**Setting the minimum direct gap of SiGeN2O (Cm) by biaxial strain in the (100) plane**

This search finds the biaxial strain in the (100) plane that gives SiGeN2O (Cm) a minimum direct gap of 4.118 eV, within 0.020 eV. Each run is an LDA calculation in GPAW with local orbitals. The geometries used here were relaxed with PBEsol in an earlier step. Calculations are available only at -2.25, -1.5, -0.75 and 0 %.

Run one, at 0 %: 3.939 eV. The opening run, at an extreme setting, gave too low a value. That leaves settings on a single side. Next is -1.5 %, with a result of 4.270 eV.

A straight line through the last two runs reaches the target at about -0.81 %. The nearest available setting, -0.75 %, gives 4.113 eV. The result lies close enough to 4.118 eV, within the tolerance, and the search is complete.

For reference, the full set of runs follows in chronological order.

```
strain (%),minimum direct gap (eV)
0,3.939
-1.5,4.270
-0.75,4.113
```